This search covers 11 crystals that contain selenium. The aim is a band gap of 0.41 eV, with a tolerance of 0.06 eV, and the band gap is computed with PBEsol+D3(BJ) in GPAW for one candidate at a time. The crystal structures were relaxed beforehand with PBE, a different method from the one used for these values. To guide the choice, the table gives the mean atomic mass of every candidate, which we already have.

| candidate | structure | mean atomic mass (u) |
|---|---|---|
| Cd8TeSe3S4 | P3m1 | 87.00 |
| In2CdSe4 | spinel | 93.99 |
| Hg2TeSe | P3m1 | 151.94 |
| AlGa2InSe6 | Cm | 75.51 |
| Cd8Te3Se4S | P3m1 | 101.88 |
| Mg5Te3Se2 | C2/m | 66.23 |
| Mg3Zn5Se7S | Pm | 61.54 |
| LiInSe2 | Pna2_1 | 69.93 |
| Na4SeS | Amm2 | 33.83 |
| ZnCdSe2 | R-3m | 83.93 |
| Lu2SeS | P4/mmm | 115.24 |

Within crystals that contain selenium, earlier results link a higher mean atomic mass to a smaller band gap in most cases. This relation shapes the choice of candidates.

1. The first candidate is In2CdSe4, and its band gap comes out as 0.00 eV.
2. Since the value is too low, we picked AlGa2InSe6, which has a lower mean atomic mass of 75.51 u. The result is 0.40 eV.

This crystal meets the target within the tolerance, so no further candidates were needed after two runs.